Our task is to locate the pressure that brings the mean nearest-neighbour distance of PtBi (NiAs type) to 2.8427 Å, within 0.0020 Å, by means of rev-vdW-DF2 calculations in CP2K. Only the settings 0, 1.5, 3 and 4.5 GPa may be used for runs. Intermediate values are not accessible.

We begin at 3 GPa, which yields 2.8330 Å. Because pressure usually brings the atoms closer together, a result that is too low tells us on which side of the current setting to look. The next run uses 0 GPa and yields 2.8551 Å.

From a linear estimate based on the last two runs, the target should be reached at about 1.7 GPa. The run at 1.5 GPa, the nearest possible setting, gives 2.8436 Å. This lies within the tolerance of the target, and the search ends here after three runs.

For reference, the table below lists every run described above, in the order in which it was made.

| pressure (GPa) | mean nearest-neighbour distance (Å) |
|---|---|
| 3 | 2.8330 |
| 0 | 2.8551 |
| 1.5 | 2.8436 |